This section determines the strain along [001] under uniaxial stress at which the minimum direct gap of HfO2 (P2_1/c) equals 4.244 eV to within 0.010 eV, using PBEsol calculations in GPAW. Only the settings -3, -2, -1 and 0 % are accessible to the calculations.

At 0 %, the first calculation yields 4.035 eV.

The search began at an extreme of the available settings. The value obtained there was too low, which leaves only settings on one side. Of these, −1 % is taken next and gives 4.077 eV.

The change was in the right direction but insufficient, so the next run is made further on, at −3 %. It yields 4.244 eV.

This value meets the target of 4.244 eV within the tolerance, and no further run is needed.